Using HSE06 in VASP, we search 15 crystals of three elements for one with a formation energy of -0.5632 eV/atom, allowing a deviation of 0.0900 eV/atom. Candidates are calculated one at a time. Earlier calculations give the volume per atom for every candidate, as shown in the following table.

```
candidate     structure  volume per atom (Å³)
HfZnN2         I4_1/amd                11.256
Mg5ZnO6           P-6m2                11.060
CdHg5Se6           P31m                29.448
Pt8SeS7              P1                17.332
Pb2Bi2O7          Fd-3m                14.555
SrYPb6            Fm-3m                29.801
Ba2MgO3           P-3m1                16.777
Li4NF              R-3m                 9.863
CdSiAs2           I-42d                23.907
TiSiO4           P6_3mc                20.310
Ga2TeSe2             P1                27.754
Al5InN6            P3m1                11.163
PtIrSi     half-Heusler                14.812
Sr2AuAs         Heusler                27.855
InAuTe2           I-42d                33.171
```

We can narrow the search with a trend seen in earlier results for crystals of three elements: those with a larger volume per atom mostly also have a higher formation energy.

A first calculation for Li4NF gives -1.2032 eV/atom. Since the result is below the target, we look for a larger volume per atom. Ba2MgO3, at 16.777 Å³, gives -2.3763 eV/atom. The result for Ba2MgO3 moved away from the target, against the rule of thumb. So the volume per atom is not all that counts. The search goes on. Since the result is below the target, we look for a larger volume per atom. InAuTe2, at 33.171 Å³, gives -0.3338 eV/atom. The linear estimate from the last two results is a volume per atom of about 31.330 Å³. The closest remaining candidate is SrYPb6, with 29.801 Å³, and it yields -0.3804 eV/atom. From a linear estimate, a volume per atom of about 16.581 Å³ should hit the target. Of the remaining crystals, Pt8SeS7 is closest at 17.332 Å³, and its result is -0.5695 eV/atom. This crystal is the one we were looking for, so the search ends after five runs.